At what biaxial strain in the (110) plane does SiC (zinc blende) have a volume per atom of 10.50 Å³, within 0.02 Å³? RPBE runs in VASP 6.6.1 are used to find out. At -2.25, -1.5, -0.75 and 0 % a run is possible, and at no other setting.

The first run, at 0 %, gives 10.64 Å³.

Because stretching a crystal usually gives it more volume, a value that is too high calls for a move toward -1.5 %. There the result is 10.37 Å³.

Drawing a straight line through the last two results puts the target at about -0.78 %. The run at -0.75 %, the nearest setting, gives 10.50 Å³.

That is within the tolerance of the target, so the search ends.